Problem: find the biaxial strain in the (001) plane for which the strain normal to the plane of Ba2HfTiO6 (Amm2) is 0.96 %, within 0.10 %. Method: calculations with PBEsol, carried out in VASP. Only the settings -2, -1, +1 and +2 % are available for the runs, so the answer has to be one of these.

At -2 %, the first calculation gives 1.39 %.

It is known that a crystal that is stretched in a plane usually gets thinner across it. Since the value so far is too high, this points the search toward -1 %, and that setting gives 0.68 %. No setting meets the target. The target of 0.96 % falls between the results for -2 % and -1 %, two neighbouring settings, yet both miss it by more than the tolerance. The nearest result comes from -1 %, at 0.68 %, and a straight line between the two gives roughly -1.4 %.